# Finding a crystal with a given density of states near the Fermi level among crystals of three elements

The candidates are 9 crystals of three elements. The goal is a density of states near the Fermi level of 1.4 states/eV per atom, within 0.1 states/eV per atom. We calculate the density of states near the Fermi level of one candidate after another, with LDA+U in VASP. Before these calculations, the structures were relaxed with PBEsol.

For every candidate, the mean atomic mass is already available:

```
candidate              mean atomic mass (u)
LiWO2 (R-3m)                             56
DyMn2Si2 (I4/mmm)                        66
GaCuO2 (P3m1)                            41
Pd3TeO6 (R3)                             54
DyNiSb (half-Heusler)                   114
Sr2CrO4 (I4/mmm)                         42
TiTaO4 (Cmmm)                            49
VAsF (Cmmm)                              48
Sr2RhO4 (I4/mmm)                         49
```

Among crystals of three elements, earlier results link mean atomic mass and density of states near the Fermi level. A higher mean atomic mass mostly means a higher density of states near the Fermi level. We pick candidates on that basis.

Start with DyNiSb. The result is 2.4 states/eV per atom. The value is too high. A lower mean atomic mass should help, so we try LiWO2 (56 u). It gives 0.2 states/eV per atom. Below the target. The next candidate, DyMn2Si2, has a higher mean atomic mass of 66 u. It gives 1.4 states/eV per atom. This crystal fits. The search stops here.